Our goal is a lattice thermal conductivity at 300 K of 11.62 W/(m K) for CdS (zinc blende), within 0.50 W/(m K), and the setting we can change is the pressure. We find it by running PET-MAD-S 1.6 calculations in UPET. It helps to know from the start that runs are possible only at 0, 0.5, 1 and 2 GPa and at no setting in between.

As a starting point we choose 0 GPa, and the calculation gives 15.25 W/(m K).
A value that is too high at an extreme setting narrows the search a good deal: only the settings on one side are left. Following this, we move on to 1 GPa. The calculation gives 13.07 W/(m K).
A straight line through the last two runs reaches the target at about 1.67 GPa. The nearest setting available is 2 GPa, and it gives 10.68 W/(m K).
The search ends without a matching setting. The target of 11.62 W/(m K) lies between the results for 1 GPa and 2 GPa, which are neighbouring settings, but neither result is within the tolerance. The closer of the two is 2 GPa, with 10.68 W/(m K). A straight line between the two results would reach the target at about 1.61 GPa.